The question is which of 15 crystals that contain silicon comes within 0.3 km/s of a longitudinal speed of sound of 7.2 km/s. Calculations with r2SCAN in the unnamed code check one candidate at a time.

For every candidate, the mean atomic mass is known in advance:

| candidate | structure | mean atomic mass (u) |
|---|---|---|
| MgSiSbAs | I2_12_12_1 | 62 |
| Zr3HfSi8 | Cm | 56 |
| Ca6SiGeN2 | Fm-3m | 37 |
| SiC4 | R-3m | 15 |
| CuAgSi4P6 | Cm | 39 |
| CdCu2SiTe4 | Aem2 | 97 |
| ZnAg2SiSe4 | I-4 | 78 |
| SiGe7 | P3m1 | 67 |
| TaNiSi | half-Heusler | 89 |
| CuSi2P3 | Imm2 | 35 |
| MgSiO3 | R3c | 20 |
| Ta2V2Si4As3P | I4mm | 69 |
| Ru2SiGe | P4/mmm | 76 |
| SiGe | zinc blende | 50 |
| ZrSiO4 | F-43m | 31 |

In crystals that contain silicon, a higher mean atomic mass usually comes with a lower longitudinal speed of sound, according to earlier results. The search relies on this.

1. The search begins with MgSiSbAs, whose longitudinal speed of sound is 4.8 km/s.
2. That is too low, so the next candidate has a lower mean atomic mass: CuAgSi4P6, at 39 u. It gives 7.0 km/s.

The result matches the target of 7.2 km/s within the tolerance. This is the crystal the search looks for.